We want the biaxial strain in the (0001) plane that brings the in-plane stress of K2CdSe2O6 (R-3m) to 0.699 GPa, with a tolerance of 0.100 GPa. To find it, we run calculations with PBEsol in SIESTA at several settings. The available settings are limited to -1, -0.5, +0.5 and +1 %.

Run one is at -0.5 % and yields -0.659 GPa. With the result too low, we use a piece of physics: more stretching needs more tensile stress. That puts the next setting at +1 %, and the calculation gives 1.298 GPa. From the last two results, a straight line suggests about +0.54 %. So we try +0.5 %, the nearest available setting. The result is 0.673 GPa. That is close enough to the target of 0.699 GPa, and we can stop.